Which of 8 crystals that contain cadmium has a band gap of 3.38 eV, within 0.08 eV? The band gap is calculated for one candidate at a time with PBE0@PBE in GPAW. The calculations start from structures that had been relaxed with rev-vdW-DF2.

Each candidate's mean atomic mass is available beforehand and is shown below.

```
candidate         mean atomic mass (u)
CdPb2I6 (P3m1)                   143.1
CdPb2Br6 (P3m1)                  111.8
CdSnO2 (P4mm)                     65.8
CdSnS2 (P-6m2)                    73.8
CdPb2Cl6 (P3m1)                   82.2
CdSnI3Br (Cm)                    115.3
CdPSe3 (R-3)                      76.1
Mg2CdPbO4 (P4mm)                  54.0
```

Among crystals that contain cadmium, a higher mean atomic mass has mostly gone together with a larger band gap in earlier results, and the choice of candidates is guided by this. The first candidate is CdSnS2, with a band gap of 1.60 eV. The result lies below the target. Moving to a higher mean atomic mass, we calculate CdSnI3Br (mean atomic mass 115.3 u) and find 3.05 eV. This is too low, so a crystal with a higher mean atomic mass comes next: CdPb2I6, whose mean atomic mass is 143.1 u. It gives 3.34 eV. The result for CdPb2I6, 3.34 eV, is within the tolerance, which completes the search after three runs.